## Screening crystals that contain germanium by band gap

We want to find, among 12 crystals that contain germanium, one with a band gap of 5.7 eV give or take 0.2 eV. Each candidate is calculated in turn using VASP with G0W0@PBE. We started from structures that had been relaxed with LDA.

For every candidate the mean atomic mass is known in advance, as shown here.

| candidate | mean atomic mass (u) |
|---|---|
| TiGeC2 (P6_3mc) | 36 |
| SiGeSn2O8 (C2/m) | 39 |
| HfGeO4 (Cmmm) | 53 |
| ZrPtGe (half-Heusler) | 120 |
| Ge2TeS (Cm) | 76 |
| HfGeO4 (I-4m2) | 53 |
| SiGeO4 (Pmn2_1) | 27 |
| Si3Ge4Sn (P-43m) | 62 |
| Si3GeO8 (C2/m) | 24 |
| Ge3SnO8 (C2/m) | 39 |
| TiSi3Ge4 (P-43m) | 53 |
| Si3Ge (P-4m2) | 39 |

Among crystals that contain germanium, a higher mean atomic mass has mostly gone with a smaller band gap in earlier results, and the search uses this to choose candidates. To begin, we calculate Si3Ge and obtain 0.8 eV. The result is below the target. Next is Si3GeO8, whose mean atomic mass is lower at 24 u, and it comes out at 6.9 eV. Going by a straight line through the last two points, the target should sit at a mean atomic mass of about 27 u. The best match still available is SiGeO4, with 27 u. Its result is 5.8 eV. This is the crystal we were looking for, and the search ends here.